### Screening films with (100) faces by ionisation energy

This memo tracks a search through 12 films with (100) faces for an ionisation energy of 8.0 eV, within 0.1 eV. Each candidate is run separately with PBE in GPAW. We did not relax the structures in this step. That had already been done with PBEsol. Earlier calculations give the following band gap for each candidate.

| candidate | crystal structure | film | band gap (eV) |
|---|---|---|---|
| In3SbAsP(100) | Imm2 | 10.9 Å | 0.533 |
| Rb2S3(100) | Cmc2_1 | 7.4 Å | 1.692 |
| GeO2(100) | P4_12_12 | 7.4 Å | 2.737 |
| Y2Si3N4O3(100) | P-42_1m | 3.8 Å | 2.573 |
| Pb5TeSe4(100) | C2/m | 12.6 Å | 0.692 |
| TiWO4(100) | Imm2 | 8.0 Å | 0.254 |
| SiGeO4(100) | P2_1 | 4.4 Å | 4.379 |
| SnSiO4(100) | Pmn2_1 | 8.9 Å | 0.356 |
| Ta3P3Se2O13(100) | – | 10 Å, Se at the surface | 0.677 |
| SiO2(100) | P2_1 | 13.1 Å | 1.802 |
| Hf3Se2O4(100) | – | 8 Å, Se at the surface | 0.867 |
| ZrSi3O8(100) | Cmmm | 9.1 Å | 1.888 |

Earlier results for films with (100) faces show that a larger band gap mostly goes with a higher ionisation energy. We use that to guide the choice.

We start with Ta3P3Se2O13(100). Its ionisation energy is 5.3 eV. That is too low, so we move to a crystal with a larger band gap: GeO2(100), at 2.737 eV. It gives 7.5 eV. The result is below target, so a larger band gap is called for. SiGeO4(100) has 4.379 eV and comes out at 8.0 eV. So this is the one, and the search ends here.